Finding the pressure that gives HfV2SiC4 (P3m1) a chosen volume per atom

I wanted to know at which pressure the volume per atom of HfV2SiC4 (P3m1) reaches 11.9 Å³, within 0.1 Å³. I answered this with calculations using r2SCAN in VASP 6.6.1. The answer has to come from runs at 0, 4, 8 and 16 GPa, as I cannot run at any other setting.

I started at 0 GPa, which gives 12.1 Å³. So far the value is too high. Since pressure lowers the volume per atom, I moved to 4 GPa, which gives 11.8 Å³. That result lies close enough to the target of 11.9 Å³, and the search stops after two runs. Interpolated between the runs, the value of exactly 11.9 Å³ lies at about 2.67 GPa.